Calculations with LDA, carried out in VASP, are used to find the share of N replaced by As at which AlN (rock salt) has a mean nearest-neighbour distance of 2.6173 Å, to within 0.0300 Å. At settings other than 0, 25, 50, 75 and 100 %, no runs could be done.

The calculation at 0 % serves as a starting point and gives 2.0090 Å. At the outermost setting the first result falls short of the target. The remaining candidates all lie on one side of it, so 25 % follows, with the result 2.2069 Å. A straight line fitted through the two latest points meets the target near 77 %. The closest setting available, 75 %, yields 2.5037 Å. By a linear estimate based on the last two runs, the target lies at about 94 %. The next run is therefore at 100 %, with the result 2.6118 Å. With this value the tolerance is met, and the search is complete.